Calculations with rev-vdW-DF2 in VASP are used to search 11 crystals of space group Cm for a mean nearest-neighbour distance of 1.5780 Å, within 0.0300 Å. One candidate is calculated at a time.

The table below lists the known mean atomic mass for each candidate.

```
candidate	mean atomic mass (u)
Sb2Te2Se	115.5
AlBN2	16.5
NbWSe4	98.8
Mg2CuGeO4	31.1
Ta2W2Te7S	137.9
BaMnAsCl	75.7
HfSn2Se5S	93.6
Sc2Te2S	75.4
Cd3HgS4	83.3
TiMoSnSe6	81.8
GeSnBi4Se8	118.5
```

Earlier results for crystals of space group Cm show that those with a higher mean atomic mass mostly have a larger mean nearest-neighbour distance. This guides the choice of the next candidate. Starting with Mg2CuGeO4, the calculation yields a mean nearest-neighbour distance of 2.0222 Å. To lower the result, the next crystal has a lower mean atomic mass: AlBN2, at 16.5 u. Its calculation gives 1.5742 Å. This crystal matches the target of 1.5780 Å within the tolerance. The search ends after two runs.